We want the thickness of a film with (11-20) faces at which the mean nearest-neighbour distance of SnGeSiC (R3m) comes to 2.038 Å, give or take 0.002 Å. Calculations with PET-MAD-S 1.6 in UPET should tell us. We can run the calculations at 3.8, 5.7, 7.5 and 9.4 Å and at no other settings.

The first run, at 9.4 Å, gives 2.053 Å.

Run one was already at the end of the range, and the value was too high. That leaves one direction to go, so the next run used 5.7 Å. Result: 2.038 Å.

That is inside the tolerance, so the search stops here after two runs.